### Dependence of the volume per atom of MnNi (CsCl type) on biaxial strain in the (001) plane

The question is which biaxial strain in the (001) plane gives MnNi (CsCl type) a volume per atom of 12.29 Å³, allowing 0.01 Å³. It is settled by PET-OMat-S calculations in UPET 0.3.1. The data cover the settings -2, -1, 0, +1 and +2 % and no others.

The first run, at 0 %, gives 12.35 Å³. Given that stretching a crystal usually gives it more volume, and that the present result is too high, the search continues with -2 %. The value there is 12.28 Å³. With that, the result lies within the tolerance, and the search stops after two runs.